I looked for the biaxial strain in the (010) plane at which Cd4TeSe2S (Pm) has a volume per atom of 29.81 Å³, within 0.03 Å³. The runs used PET-MAD-S 1.6 in UPET. We can only run it at 0, +0.75, +1.5 and +2.25 %.

The starting point was 0 %, which gave 29.41 Å³. We are too low at this point. It is known that stretching a crystal usually gives it more volume. That points to +0.75 %, which gives 29.59 Å³. A straight line through the last two runs reaches the target at about +1.67 %. The nearest available setting is +1.5 %. It gave 29.81 Å³. This lies within the tolerance of the target. The search took three runs.